# The thickness of a film with (100) faces at which SiO2 (rutile) attains a prescribed electron affinity

This section determines, by calculation with WC in GPAW, the thickness of a film with (100) faces that gives SiO2 (rutile) an electron affinity of 3.84 eV to within 0.01 eV. The crystal structures had previously been relaxed with PBEsol. At settings other than 4.2, 6.3, 8.4 and 10.5 Å, no runs could be done.

The calculation at 8.4 Å serves as a starting point and gives 3.89 eV.

This value is too high. Since a single run does not indicate in which direction to proceed, a second run is made at 6.3 Å. It gives 3.97 eV.

The result moved away from the target. A run on the other side, at 10.5 Å, yields 3.84 eV.

This result is close enough to the target of 3.84 eV, so the search stops here, after three runs in total.